Among 14 crystals that contain titanium, a density of 9.1 g/cm³ (tolerance 0.2 g/cm³) is sought. Each candidate is calculated in turn with BEEF-vdW using VASP. Known values of mean atomic mass for the candidates:

| candidate | structure | mean atomic mass (u) |
|---|---|---|
| Ti2N | CdI2 type | 37 |
| Ti4PdPt3Ge4 | P-43m | 98 |
| Ti3CrN4 | Pm-3m | 31 |
| TiTaSi4 | F222 | 57 |
| Ti3Te5Se | R3 | 96 |
| Ti2TaPd3Ge3 | Amm2 | 90 |
| Ti4Pd3PtGe4 | P-43m | 83 |
| TiTaAlC | P6_3mc | 67 |
| TiCu2 | P6/mmm | 58 |
| TiNiSi2 | Pmn2_1 | 41 |
| TiZnO3 | R3c | 32 |
| Ti4C3O | R-3m | 30 |
| TiAlCu | Imma | 46 |
| TiNbSi4 | F222 | 42 |

Earlier results for crystals that contain titanium show that those with a higher mean atomic mass mostly have a higher density. This guides the choice. Run 1 is Ti3CrN4. Its density is 5.5 g/cm³. Since the value is below the target, a candidate with a higher mean atomic mass follows: Ti4Pd3PtGe4, at 83 u. Result: 7.7 g/cm³. The value is below the target, so Ti4PdPt3Ge4 comes next. Its mean atomic mass, 98 u, is higher, and its result is 9.0 g/cm³. This is the crystal sought, and the search ends.